The question is which biaxial strain in the (11-20) plane brings the maximum atomic spin moment of CoRh (R-3m) to 1.93 μB, within 0.01 μB. Each run uses PBE in GPAW. Available settings for runs: 0, +1.2, +2.4 and +3.6 %, and none in between.

A first calculation at 0 % yields 1.90 μB.
The first run used the extreme setting and gave a value that is too low, so only settings on one side remain. The next is +1.2 %, which gives 1.94 μB.
That is close enough to 1.93 μB, within tolerance, so no further run is made.
Interpolating between runs puts exactly 1.93 μB at about +0.90 %.